At what biaxial strain in the (0001) plane does the mean nearest-neighbour distance of Al2GaInO6 (R3) reach 1.9105 Å, within 0.0020 Å? We answer this with calculations using PET-OMAD-S+D3(BJ) in UPET. Only the following settings are available for runs: 0, +1, +2 and +3 %.

The run at 0 % comes first and gives 1.9004 Å. The value so far is too low. Since stretching a crystal usually moves its atoms apart, the next setting should be +1 %. The run at +1 % gives 1.9105 Å. We have reached the target of 1.9105 Å within the tolerance, which ends the search.